A band gap of 1.6 eV, to within 0.2 eV, is sought among 11 crystals of space group Cmc2_1. One candidate at a time is calculated with LDA in VASP.

The table below lists the candidates together with their mean nearest-neighbour distance, as obtained in earlier calculations.

```
candidate   mean nearest-neighbour distance (Å)
CsHgSbSe3                                 2.776
TiNbMn3Fe                                 2.412
CsHgSbSe2S                                2.734
GaInO3                                    1.908
LaTaO4                                    2.008
GaInS3                                    2.315
LiSi2N3                                   1.761
Ba2InSbSe5                                2.761
MgZrTiO5                                  1.933
Si2N2O                                    1.662
Na2GeO3                                   1.908
```

Earlier results for crystals of space group Cmc2_1 show that a larger mean nearest-neighbour distance mostly goes with a smaller band gap. This is used to guide the choice of candidates.

1. For Ba2InSbSe5, the first candidate, a band gap of 0.6 eV is calculated.
2. As the value lies below the target, TiNbMn3Fe is selected, having a smaller mean nearest-neighbour distance of 2.412 Å. It gives 0.0 eV.
3. Contrary to the rule of thumb, the result for TiNbMn3Fe moved away from the target. The mean nearest-neighbour distance is therefore not a sufficient guide, and the search is continued. As the value lies below the target, LaTaO4 is selected, having a smaller mean nearest-neighbour distance of 2.008 Å. It gives 3.3 eV.
4. A straight line through the last two results puts the target at a mean nearest-neighbour distance of about 2.216 Å. Of the remaining candidates, GaInS3 comes nearest (2.315 Å) and gives 1.6 eV.

The target, 1.6 eV, is met by this crystal, which is therefore the one sought.